The target is a density of 3.02 g/cm³ ± 0.10 g/cm³ for GeC (P-6m2). The required share of Ge replaced by Si is found from PBEsol runs in VASP 6.6.1. Calculations are available only at 0, 16.7, 50, 83.3 and 100 %.

The run at 83.3 % returns 3.55 g/cm³. A second point is needed, as the value is too high and its trend unknown. At 16.7 %, it is 5.35 g/cm³. The direction was wrong. On the opposite side, at 100 %, the result is 3.05 g/cm³. This meets the target of 3.02 g/cm³ within tolerance, ending the search after three runs.